This brief records a search among 8 crystals of space group Cm for a bulk modulus of 47.5 GPa (tolerance 5.0 GPa). Each candidate is calculated in turn with UPET at the PET-OMAD-S level.

Values of the volume per atom, known from earlier calculations, are listed for all candidates below.

| candidate | volume per atom (Å³) |
|---|---|
| Zn6Se5S | 21.8 |
| Tl2Bi2TeSe3 | 29.8 |
| TaWCN | 10.5 |
| AlGa2As3 | 22.8 |
| AlGa4As3P2 | 21.7 |
| Al6SbAs4P | 23.4 |
| Y2Sc3InN6 | 12.5 |
| Mg4ZnHgSe2S4 | 23.5 |

Earlier results for crystals of space group Cm show that those with a larger volume per atom mostly have a lower bulk modulus. This relation guides the choice of the next candidate. The first result, for AlGa4As3P2, is 71.0 GPa. Since the value exceeds the target, the next candidate has a larger volume per atom. This is Al6SbAs4P (23.4 Å³), which yields 66.1 GPa. The result is too high, so a crystal with a larger volume per atom is taken next: Mg4ZnHgSe2S4, with a volume per atom of 23.5 Å³. It gives 55.0 GPa. The last value being too high, Tl2Bi2TeSe3 follows, with a larger volume per atom of 29.8 Å³. It returns 35.5 GPa. The search is concluded without success. On the evidence so far, and following the rule that directed the search, a volume per atom between 23.5 Å³ and 29.8 Å³ would be required. No candidate yet untried lies in that interval. The result nearest to it was 55.0 GPa, obtained for Mg4ZnHgSe2S4.